Adjusting the pressure to obtain a chosen lattice parameter a for LaPd2Ge2 (I4/mmm)

The aim is to find the pressure at which the lattice parameter a of LaPd2Ge2 (I4/mmm) reaches 4.2936 Å, within 0.0050 Å. Calculations with PET-MAD-S 1.6 in UPET are used to answer this. Runs can be performed at 0, 2, 4 and 6 GPa, and at no settings in between.

A first calculation at 6 GPa returns 4.2635 Å. At this point the result is too low. It is known that pressure usually shortens the lattice parameters. This points the search toward 4 GPa, where the value is 4.2950 Å. Since this falls within the tolerance, the search is finished. Between the runs, the value would equal 4.2936 Å exactly at roughly 4.09 GPa, by interpolation.